Selecting among crystals that contain indium by mean nearest-neighbour distance

The search covers 12 crystals that contain indium, looking for a mean nearest-neighbour distance of 2.590 Å with a tolerance of 0.040 Å. Each candidate is calculated separately with MACE-MPA-0 in MACE 0.3.16.

For all candidates, the mean atomic mass is available beforehand:

```
candidate    structure  mean atomic mass (u)
In5As2P3         I-4m2                 81.69
GaIn2N3           P3m1                 56.90
Al2InN3           P3m1                 35.13
In3CuAu2Sn6         Cm                126.18
ScInC3N6           R3c                 25.44
YScIn2N4         I-4m2                 52.44
AlIn3P4             Cm                 61.92
LiInTe2          Fd-3m                 94.24
Ga2In3As3P2        R3m                 77.06
LiMg2Sc3In2      P-4m2                 52.51
InCuO           P4_222                 64.79
YGaIn2N4        I4/mmm                 55.54
```

Among crystals that contain indium, a higher mean atomic mass mostly goes with a larger mean nearest-neighbour distance, according to earlier results. The search uses this trend to pick the next candidate.

Calculation starts with Ga2In3As3P2, whose mean nearest-neighbour distance comes out at 2.520 Å. Since the result falls short of the target, the next choice is In5As2P3, whose mean atomic mass of 81.69 u is higher. It yields 2.610 Å. After two runs, In5As2P3 gives 2.610 Å and meets the target.